A crystal with a Debye temperature of 238.56 K, within 10.00 K, was searched for among 10 crystals of space group Im-3m. To this end, the Debye temperature was computed with SevenNet, using SevenNet-l3i5, for one candidate at a time.

The candidates are listed below together with their known mean atomic mass.

```
candidate    mean atomic mass (u)
Ba4Zr3HfO12                 59.67
CsK3Br4                     71.23
Cs3KBr4                     94.68
Y4In3Cu                     95.45
Ti3Ru5                      81.12
Ti3Co5                      54.78
Al7Pd3                      50.81
Cd7Pd3                     110.61
Y4InCu3                     82.64
YAl3F12                     24.86
```

Earlier results for crystals of space group Im-3m show that those with a higher mean atomic mass mostly have a lower Debye temperature. This trend was used to guide the choice of candidates.

For Cd7Pd3, the first candidate, the Debye temperature was calculated as 133.44 K.

The result lay below the target. Accordingly, a candidate with a lower mean atomic mass was selected, namely Cs3KBr4 (94.68 u), which gave 123.71 K.

The result for Cs3KBr4 moved away from the target, contrary to the rule of thumb, which indicates that the mean atomic mass is not the only factor. The search was nevertheless continued. A crystal with a lower mean atomic mass was required, since the result was too low. For Ti3Ru5, with 81.12 u, the calculation yielded 372.47 K.

Fitting a straight line to the last two results pointed to a mean atomic mass of about 88.42 u. Next was Y4InCu3, with 82.64 u, the nearest available. Result: 239.14 K.

This crystal is therefore the one that was sought, and the search was ended.